**Tuning the band gap of Y3ScIn2N6 (Pmmm) by biaxial strain in the (001) plane**

Calculations (r2SCAN, VASP 6.6.1) are used to find at which biaxial strain in the (001) plane the band gap of Y3ScIn2N6 (Pmmm) equals 0.486 eV, to within 0.020 eV. Only the settings 0, +1, +2 and +3 % are available for calculation.

A first run at 0 % gives 0.797 eV. With the first value too high and the first setting already at the edge of the range, all remaining candidates lie on one side. The run at +1 % followed, giving 0.719 eV.

Since the last step fell short, the setting is moved on to +3 %, which gives 0.491 eV. This meets the target of 0.486 eV within the tolerance. No further runs were made.